For SnGeSiC (Pmn2_1), the question is which strain along [001] under uniaxial stress gives a uniaxial stress of 1.5 GPa, with a tolerance of 0.2 GPa. The runs use PBEsol+D3(BJ) in GPAW. Calculations are available only at -2, -1, +1 and +2 %.

The search begins at −1 %, which gives −1.2 GPa. So far the value is too low. It is known that more stretching needs more tensile stress, and this points to +2 % as the next setting. The calculation there gives 2.2 GPa. Drawing a straight line through the last two results puts the target near +1.4 %. The run is made at +1 %, the nearest available setting, and gives 1.1 GPa. The search ends without a match. Between +1 % and +2 %, two adjacent settings, the result crosses the target of 1.5 GPa, although neither comes within the tolerance. Of the two, +1 % comes closest with 1.1 GPa. Interpolating linearly gives a setting of about +1.4 %.

For reference, the runs are summarized below in the order in which they were performed.

| strain (%) | uniaxial stress (GPa) |
|---|---|
| −1 | −1.2 |
| 2 | 2.2 |
| 1 | 1.1 |